**Strain normal to the plane of Cu2B2SeS3 (C2) as a function of biaxial strain in the (001) plane**

We want the biaxial strain in the (001) plane that brings the strain normal to the plane of Cu2B2SeS3 (C2) to -0.8 %. A deviation of up to 0.2 % is accepted. The runs use PBEsol, in the unnamed plane-wave code. The available settings are -2, -1, +1 and +2 %. No others can be run.

To begin, we take +2 %. This yields -1.6 %. The result so far is too low. Physics gives a guide here: a crystal that is stretched in a plane usually gets thinner across it. Following it, we choose +1 % and obtain -0.8 %. This is within the tolerance, so the search ends.